Finding the biaxial strain in the (110) plane that gives PbTiO3 (P4mm) a prescribed band gap

Calculations with PBE in CP2K are used to determine the biaxial strain in the (110) plane at which the band gap of PbTiO3 (P4mm) equals 1.97 eV, within 0.01 eV. Calculations can be carried out at the following settings only: -3.6, -2.4, -1.2 and 0 %.

First, the calculation is carried out at −1.2 %. The result is 1.94 eV. The value falls short of the target, but one run does not show which way to go. A further run at −2.4 % is made, and 1.87 eV is obtained. The change went the wrong way, and the search is turned around. At 0 %, a value of 1.98 eV is found. This is within the tolerance, and the search is ended. Interpolation between the calculated points places exactly 1.97 eV at roughly −0.30 %.